This section determines the biaxial strain in the (001) plane at which Fe6Co (C2/m) has a density of 8.048 g/cm³, within 0.010 g/cm³, using PET-OMat-S in UPET. Calculations can only be run at -0.8, 0, +0.8 and +1.6 %.

At 0 %, the first run gives 8.141 g/cm³.

It is known that stretching a crystal usually lowers its density. As the current value is too high, the next setting is +1.6 %, and it gives 7.954 g/cm³.

The last two runs, joined by a straight line, point to about +0.80 %. Taking the nearest setting, +0.8 %, gives 8.047 g/cm³.

The target of 8.048 g/cm³ is met within the tolerance, and no further runs are needed.